We have 14 crystals that contain lead and want one whose formation energy is −2.619 eV/atom, give or take 0.100 eV/atom. The formation energy is calculated with the unnamed plane-wave code at the r2SCAN level, one crystal at a time.

Earlier calculations provide the following values of the mean nearest-neighbour distance for the candidates.

| candidate | structure | mean nearest-neighbour distance (Å) |
|---|---|---|
| CaTi2PbO6 | Pmm2 | 1.960 |
| HfAg2PbO4 | P-3m1 | 2.113 |
| CuPb2H6 | I4/mmm | 1.995 |
| Sn3Pb3Te5S | Pmmm | 3.144 |
| SrHfTiPbO6 | I-4 | 2.112 |
| Si3Ge3Pb2C2 | R3m | 2.189 |
| NaPb3 | Cu3Au type | 3.461 |
| ZnPbO2 | P2_1/m | 2.032 |
| Sn2Pb2N3F3 | Pmmm | 2.246 |
| Si3GePb2 | F222 | 2.691 |
| ScTaPb2O6 | I4/m | 2.133 |
| BaTi2PbO6 | Pmm2 | 2.030 |
| La4Sn3PbO4 | I4mm | 2.634 |
| ScVPb2O6 | Amm2 | 1.949 |

In earlier results for crystals that contain lead, the mean nearest-neighbour distance and the formation energy mostly rise together, with a larger mean nearest-neighbour distance going with a higher formation energy. This tells us which candidate to pick.

The search starts with CaTi2PbO6, for which we obtain −2.982 eV/atom. The result is below the target, so the next candidate should have a larger mean nearest-neighbour distance. We choose SrHfTiPbO6, with 2.112 Å, and get −3.088 eV/atom. Against the rule of thumb, SrHfTiPbO6 takes us further from the target. This shows that mean nearest-neighbour distance is not the only thing that matters, but we continue. We are below the target, so we go to Sn2Pb2N3F3, whose mean nearest-neighbour distance is larger at 2.246 Å. This gives −0.694 eV/atom. A linear estimate from the last two results suggests a mean nearest-neighbour distance of about 2.138 Å. Among those left, ScTaPb2O6 is nearest at 2.133 Å. Its result is −2.594 eV/atom. That is close enough to the target of −2.619 eV/atom, so the search ends with this crystal.